The aim is to find a crystal among 13 films with (110) faces whose electron affinity is 0.818 eV, accurate to 0.100 eV. Candidates are run one at a time with HSE06@PBE in GPAW. The crystal structures were relaxed beforehand with PBEsol.

We already have the band gaps of all the candidates from earlier work:

| candidate | crystal structure | film | band gap (eV) |
|---|---|---|---|
| CdSe(110) | – | 9 Å, Se at the surface | 2.2 |
| Si4SbN3O2(110) | – | 9 Å, Sb at the surface | 1.2 |
| InP(110) | zinc blende | 16.7 Å | 1.7 |
| ZnSnP2(110) | I-42d | 8.0 Å | 1.3 |
| RbH(110) | rock salt | 12.6 Å | 3.1 |
| GaP(110) | zinc blende | 3.8 Å | 2.6 |
| ZnBeO2(110) | I-42d | 9.0 Å | 4.6 |
| Zn3Se2O(110) | – | 12 Å, O at the surface | 1.4 |
| CsCl(110) | CsCl type | 5.8 Å | 5.6 |
| LiAsSe2(110) | C2/m | 16.2 Å | 0.5 |
| Li3Sb(110) | Fm-3m | 11.5 Å | 1.4 |
| In2AsP(110) | I-42d | 4.2 Å | 2.2 |
| ZnCdTe2(110) | I-42d | 4.5 Å | 2.9 |

Earlier results for films with (110) faces show that those with a larger band gap mostly have a smaller electron affinity, which guides the choice. A first calculation, for Si4SbN3O2(110), yields an electron affinity of 4.135 eV. Since the value is too high, a crystal with a larger band gap comes next. That is ZnBeO2(110), at 4.6 eV, and it yields 3.241 eV. Too high, then, so we look for a larger band gap and pick CsCl(110) (5.6 eV). The result is 0.867 eV. The result meets the target of 0.818 eV, so this is the crystal we wanted.